For K2S (antifluorite), we look for the thickness of a film with (111) faces at which the band gap equals 2.00 eV to within 0.01 eV. Each run uses LDA in GPAW 26.7.0. The setting can take the values 4.2, 8.3, 12.5 and 16.6 Å, and runs at intermediate settings are not possible.

We start at 8.3 Å and obtain 2.14 eV. The first value is too high, and one point gives no direction. The run at 12.5 Å returns 2.17 eV. Reversing direction, the run at 4.2 Å returns 2.01 eV. The result is close enough to 2.00 eV, and no further runs are needed.